In this example, the question is at which biaxial strain in the (001) plane the strain normal to the plane of Si7Sn (P-43m) reaches 0.7 %, within 0.1 %. To answer it, we run calculations with optB88-vdW in CP2K. In this tutorial, the only settings we can run are -1, -0.5, +0.5 and +1 %.

Our first try is at -0.5 %, and it gives 0.4 %. So far the value is too low. Since a crystal that is stretched in a plane usually gets thinner across it, the next setting should lie on the side this points to, so we try -1 %. It gives 0.7 %. We are now within the tolerance, which ends the search after two runs.